### The biaxial strain in the (100) plane at which BaTiO3 (P4mm) reaches a target strain normal to the plane

The question here is which biaxial strain in the (100) plane sets the strain normal to the plane of BaTiO3 (P4mm) to -0.7 %, within 0.1 %, and we answer it with PBEsol calculations in the unnamed code. Only the settings -1, -0.5, +0.5 and +1 % are open to calculation.

We start at -1 % and obtain 0.7 %. The value so far is too high. Since a crystal that is stretched in a plane usually gets thinner across it, the next run moves to -0.5 %, which gives 0.3 %. The last step goes the right way but not far enough, so we continue to +0.5 % and obtain -0.3 %. A straight line through the last two runs reaches the target at about +1.17 %. The nearest available setting is +1 %, and it gives -0.7 %. With this value inside the tolerance, no further run is needed.

The runs described so far appear in the following table in the order of their completion.

```
strain (%),normal strain (%)
-1,0.7
-0.5,0.3
0.5,-0.3
1,-0.7
```